Screening crystals that contain tellurium for minimum direct gap

Among 10 crystals that contain tellurium, which has a minimum direct gap of 1.914 eV, within 0.090 eV? We calculate the minimum direct gap for one candidate after another with HSE06@PBE in GPAW. These calculations start from structures relaxed with LDA.

The table lists the known mean atomic mass of every candidate.

| candidate | structure | mean atomic mass (u) |
|---|---|---|
| ZnCdTe2 | R3m | 108.25 |
| MgPbTeSe | P3m1 | 109.52 |
| Ag2SiTeO6 | R3 | 46.74 |
| SiTe2O6 | P2_1/c | 42.14 |
| ZnCdTeSe | Pmm2 | 96.09 |
| Na4Ag4TeSe2S | I4mm | 70.09 |
| K2TeCl6 | Fm-3m | 46.50 |
| Na2Te | P6_3/mmc | 57.86 |
| Cs2TeCl6 | Fm-3m | 67.35 |
| Ge3TeSeS | P3m1 | 76.09 |

Earlier results for crystals that contain tellurium show that those with a higher mean atomic mass mostly have a smaller minimum direct gap. This guides the choice of the next candidate. Start with Ag2SiTeO6. The result is 2.229 eV. The result exceeds the target. We therefore choose Na2Te, whose mean atomic mass is higher (57.86 u), and obtain 1.924 eV. This crystal is the one sought, and the search ends.